For Zr5Al2C3 (R-3m), find the strain along [11-20] under uniaxial stress that gives a volume per atom of 15.87 Å³, within 0.03 Å³. Method PET-OMAD-S, program UPET 0.3.1. Runs are possible only at -3, -1.5, 0, +1.5 and +3 %.

Start at 0 %, giving 16.14 Å³.
The value is too high. Since stretching a crystal usually gives it more volume, the next setting is -3 %, which gives 15.87 Å³.
The target of 15.87 Å³ is met within tolerance, so the search stops here.